Selecting from crystals of space group P-6m2 by elastic constant C12

Task: among 9 crystals of space group P-6m2, find one whose elastic constant C12 is 30 GPa, within 4 GPa. Candidates are computed one after another. We use PET-OMat-S in UPET. The mean nearest-neighbour distance of every candidate is known from earlier calculations. It is shown below.

```
candidate,mean nearest-neighbour distance (Å)
MgZrCu2O4,2.069
Ni2HgSn,2.625
Al3Co,2.544
KMg7,3.263
Ti6CrSiC4,2.214
ZrCo6SiGe5,2.429
In2NiCu2Pd,2.594
Sr3BiP,3.070
TiCo6Si2Ge4,2.411
```

Among crystals of space group P-6m2, a larger mean nearest-neighbour distance mostly goes with a lower elastic constant C12. Earlier results show this. We use it to pick the next candidate.

First candidate: TiCo6Si2Ge4, with an elastic constant C12 of 94 GPa. The value is too high. We choose Ni2HgSn, whose mean nearest-neighbour distance is larger, at 2.625 Å. It returns 85 GPa. This is too high. So a crystal with a larger mean nearest-neighbour distance comes next. That is Sr3BiP, with a mean nearest-neighbour distance of 3.070 Å. It gives 30 GPa. This crystal fits. The search is complete after three runs.